This search covers 17 films with (110) faces. The goal is an electron affinity of 4.28 eV, within 0.20 eV. Candidates are calculated one at a time with HSE06@PBE in GPAW 26.7.0. The atomic positions and cells had already been relaxed with LDA. Earlier calculations give the band gap of every candidate. These values are listed below.

\begin{tabular}{lrrr}
\hline
candidate & crystal structure & film & band gap (eV) \\
\hline
CsKO(110) & half-Heusler & 9.3 Å & 2.323 \\
GaSb(110) & zinc blende & 4.3 Å & 1.457 \\
ZrSiO4(110) & I4\_1/amd & 4.6 Å & 6.018 \\
RbBr(110) & CsCl type & 5.6 Å & 4.872 \\
CsCl(110) & CsCl type & 16.8 Å & 5.743 \\
CaO(110) & rock salt & 13.3 Å & 3.654 \\
ZrHfO4(110) & I4\_1/a & 3.5 Å & 5.522 \\
SrF2(110) & fluorite & 8.0 Å & 7.564 \\
CdO(110) & – & 14 Å, Cd at the surface & 1.018 \\
MgO(110) & – & 8 Å, Mg at the surface & 4.490 \\
AgInTe2(110) & I-42d & 6.7 Å & 1.289 \\
SrO(110) & rock salt & 3.6 Å & 3.184 \\
Si2N2O(110) & – & 14 Å, N at the surface & 5.284 \\
NbBO4(110) & I4\_1/amd & 8.7 Å & 4.855 \\
AlAgTe2(110) & I-42d & 6.6 Å & 1.199 \\
In2Si2O7(110) & C2/m & 5.1 Å & 4.134 \\
CaF2(110) & fluorite & 9.4 Å & 7.633 \\
\hline
\end{tabular}

Earlier data on films with (110) faces help here. In these, the electron affinity is mostly smaller where the band gap is larger. This tells us which candidate to try.

The first calculation is for RbBr(110). It gives 1.23 eV.

The last result is too low. We therefore try CdO(110), whose band gap of 1.018 eV is smaller. This gives 5.79 eV.

The last two results give a linear estimate. The target should lie at a band gap of about 2.294 eV. Among those left, CsKO(110) is closest at 2.323 eV. It yields 1.03 eV.

A linear estimate from the last two results points to a band gap near 1.432 eV. The closest remaining candidate is GaSb(110) (1.457 eV). The result is 3.63 eV.

By a straight line through the last two results, we need a band gap of about 1.240 eV. AlAgTe2(110) has 1.199 eV, the nearest value left. Its result is 4.66 eV.

We are above the target. Next is AgInTe2(110), with a larger band gap of 1.289 eV. Its result is 4.33 eV.

The result is close enough to the target. This crystal is the answer.